Which of these 15 crystals of space group P3m1 has a maximum zone-centre phonon frequency without LO shift of 419.0 cm⁻¹, within 30.0 cm⁻¹? We calculate the maximum zone-centre phonon frequency without LO shift one candidate at a time, using SevenNet-l3i5 in SevenNet. The candidates and their mean nearest-neighbour distance, as found in earlier calculations, are as follows.

| candidate | mean nearest-neighbour distance (Å) |
|---|---|
| Si11Sn | 2.3934 |
| Cd5HgSe3S3 | 2.6061 |
| GaIn2As2P | 2.5486 |
| Ti3V3Si2C4 | 2.1553 |
| GaInBN3 | 1.7910 |
| TaNbSi3C5 | 1.9514 |
| Zn2Hg2SeS3 | 2.4582 |
| ZnSnTeSe | 2.6874 |
| Cd2TeSe | 2.7378 |
| Si7SnC8 | 1.9076 |
| Si5SnC6 | 1.9108 |
| CaBe2CS | 2.0374 |
| MgZnCd2S4 | 2.4562 |
| VGaC2 | 1.9565 |
| CoNiRuGe6 | 2.4490 |

Guide for the choice: among crystals of space group P3m1, a larger mean nearest-neighbour distance has mostly come with a lower maximum zone-centre phonon frequency without LO shift in earlier results.

Start: GaInBN3, with a maximum zone-centre phonon frequency without LO shift of 1129.8 cm⁻¹. Too high. We choose GaIn2As2P, with a larger mean nearest-neighbour distance of 2.5486 Å. It gives 329.4 cm⁻¹. By a straight line through the last two results, the target lies near 2.4638 Å in mean nearest-neighbour distance. Zn2Hg2SeS3 is closest at 2.4582 Å. It gives 303.4 cm⁻¹. For Zn2Hg2SeS3 the result moved away from the target. The mean nearest-neighbour distance is a rough guide only. We continue. The next candidate is Si11Sn, selected for its smaller mean nearest-neighbour distance of 2.3934 Å, since the previous value was too low. Its result is 423.6 cm⁻¹. This is the crystal that was looked for. The search ends after four runs.